A target minimum direct gap among crystals that contain gallium

Calculations with r2SCAN in VASP are used, one candidate at a time, to find which of 10 crystals that contain gallium has a minimum direct gap of 1.832 eV to within 0.100 eV. Earlier calculations give the mean nearest-neighbour distance of each candidate, as listed below.

```
candidate    structure  mean nearest-neighbour distance (Å)
Sc3Ga3In2N8         Pm                                 2.02
Al2Ga2InSb5        R3m                                 2.68
Ga3As2P           Imm2                                 2.39
Al2GaIn2P5         R3m                                 2.40
AlGa2InAs4       P-42m                                 2.49
AlGaCu2Te4          Pc                                 2.59
ScAl2GaN4           Cm                                 1.92
Ga2CuAgSe4         I-4                                 2.45
GaPO4           P3_121                                 1.58
AlGa2As2P           Pm                                 2.40
```

Among crystals that contain gallium, a larger mean nearest-neighbour distance has mostly gone with a smaller minimum direct gap in earlier results, and the choice of candidates follows this.

A first calculation for Al2Ga2InSb5 yields 0.259 eV.

Too low a result points to a smaller mean nearest-neighbour distance, and Ga3As2P, at 2.39 Å, is calculated next, yielding 1.363 eV.

Next comes Sc3Ga3In2N8, chosen for its smaller mean nearest-neighbour distance of 2.02 Å because the last result was too low, and it yields 1.697 eV.

The last two results, joined by a straight line, point to a mean nearest-neighbour distance of about 1.87 Å. With 1.92 Å, ScAl2GaN4 comes closest of the remaining candidates. Its result is 3.802 eV.

After four runs, the search ends without a match. Going by the results so far and the rule that guided the search, the wanted crystal should have a mean nearest-neighbour distance between 1.92 Å and 2.02 Å, yet none of the untried candidates falls in that range. The closest result was that of Sc3Ga3In2N8, with 1.697 eV.